## Selection by estimated Vickers hardness among crystals of four elements

Among 11 crystals of four elements, a crystal with an estimated Vickers hardness of 5.11 GPa is sought, within a tolerance of 0.30 GPa. Each candidate is calculated in turn, with SevenNet-l3i5 in SevenNet.

The table below lists the bulk modulus of the candidates, taken from previous calculations.

```
candidate             bulk modulus (GPa)
In7SbAs2P4 (Cm)                       50
AlGa2Sb2As (P3m1)                     42
AlGa4InN6 (Cm)                       166
GaInAsN (P3m1)                        66
AlGaAsP (I2_12_12_1)                  73
AlGa4InP6 (P3m1)                      69
Si2Ge3SnN8 (Pm)                      140
Al2Ga3AsP4 (Imm2)                     75
SiGe2Sn3N8 (C2)                      147
Ga4In2As3P3 (Cm)                      60
Ga2In2Sb3P (R3m)                      36
```

Earlier results for crystals of four elements show that those with a higher bulk modulus mostly have a higher estimated Vickers hardness. This trend guides the choice of candidates here.

For Si2Ge3SnN8, the first candidate, the calculation gave 10.38 GPa. As the value is too high, the search moved to a lower bulk modulus, choosing GaInAsN (66 GPa). The calculation gave 3.67 GPa. Drawing a straight line through the previous two results pointed to a bulk modulus of about 82 GPa. Among those left, Al2Ga3AsP4 (75 GPa) was closest. Its result was 5.87 GPa. The straight line through the two latest results met the target at a bulk modulus of about 72 GPa, and AlGaAsP, at 73 GPa, was the nearest candidate left. It gave 5.28 GPa. The result for AlGaAsP, 5.28 GPa, meets the target. It was found after four runs.